At what biaxial strain in the (0001) plane does the strain normal to the plane of BAs (wurtzite) reach 0.12 %, within 0.03 %? We answer this with PBE calculations in VASP. Runs are limited to -2, -1, +1 and +2 %, and no intermediate settings are available.

We begin at +1 %, which gives -0.12 %. So far the value is too low. It is known that a crystal that is stretched in a plane usually gets thinner across it. The search therefore moves to -2 %, which gives 0.29 %. The last two results define a straight line that meets the target at about -0.8 %. At -1 %, the nearest setting available, the value is 0.14 %. This agrees with the target of 0.12 % within the tolerance, and the search ends after three runs.